For Sc5In2N7 (R-3m), we search for the biaxial strain in the (0001) plane that gives a minimum direct gap of 1.98 eV, with a tolerance of 0.01 eV. The calculations use r2SCAN in VASP. We did not relax the structures with the same method. They had already been relaxed with PBE. Calculations are limited to this set: 0, +0.75, +1.5 and +2.25 %.

We start at 0 % and get 1.92 eV. The first run used the setting at one end of the range, and its result was too low. That leaves only the settings on one side, so the next run uses +0.75 %, which gives 1.98 eV. That is close enough to 1.98 eV, and the search ends after two runs.